The strain along [0001] under uniaxial stress that gives FeI3O9 (P6_3) a chosen volume per atom

For FeI3O9 (P6_3), the volume per atom depends on strain along [0001] under uniaxial stress. The aim is a value of 15.906 Å³, within 0.010 Å³. The calculations are done with PBE in VASP. The settings at which a calculation may be performed are restricted to 0, +0.8, +1.6 and +2.4 %.

The first result is 15.703 Å³. It comes from the run at 0 %. So far the result was too low. It is known that stretching a crystal usually gives it more volume. That pointed to +0.8 % as the next setting. The run gave 15.771 Å³. A linear estimate puts the target near +2.39 %. The nearest setting available is +2.4 %. There the result is 15.911 Å³. This is within the tolerance. The search ends here.

The next table gathers the runs. Each row is one run, in the order it was made.

\begin{tabular}{lr}
\hline
strain (\%) & volume per atom (Å³) \\
\hline
0 & 15.703 \\
0.8 & 15.771 \\
2.4 & 15.911 \\
\hline
\end{tabular}